Adjusting biaxial strain in its plane to reach a target mean nearest-neighbour distance for BiSbTe3 (single layer)

Calculations with PBEsol in GPAW are used to find the biaxial strain in its plane that gives BiSbTe3 (single layer) a mean nearest-neighbour distance of 2.9965 Å, with a tolerance of 0.0020 Å. Runs are available at -3, -1.5, 0, +1.5 and +3 % and at no intermediate or further settings.

The run at 0 % is the first and gives 3.0175 Å. So far the result is too high. From physics, stretching a crystal usually moves its atoms apart. Accordingly, −1.5 % was run next, and it gave 3.0067 Å. A straight line through the last two runs reaches the target at about −2.9 %. The nearest available setting is −3 %, which gives 2.9966 Å. This is sufficiently close to the target of 2.9965 Å, so the search ends after three runs.